Finding the share of Br replaced by Cl that gives CdGeBr6 (single layer) a chosen ionisation energy

Suppose we want the ionisation energy of CdGeBr6 (single layer) to be 8.07 eV, within 0.04 eV. At which share of Br replaced by Cl does this happen? We find out through calculations with r2SCAN, run in VASP 6.6.1. For these calculations we started from crystal structures that had been relaxed with PBEsol. Only 0, 33.3, 66.7 and 100 % are available as settings for the runs, and any answer must be chosen from among them.

We begin with a first run at 0 %, which gives 7.27 eV. Since the first run sat at the edge of the available settings and its value was too low, all remaining candidates lie on one side. Of these, 66.7 % comes next, and it gives 7.69 eV.

That step helped, though not enough. Going further, to 100 %, we get 8.05 eV. This is close enough to 8.07 eV to count as a match, so no further runs are needed. In total we made three runs.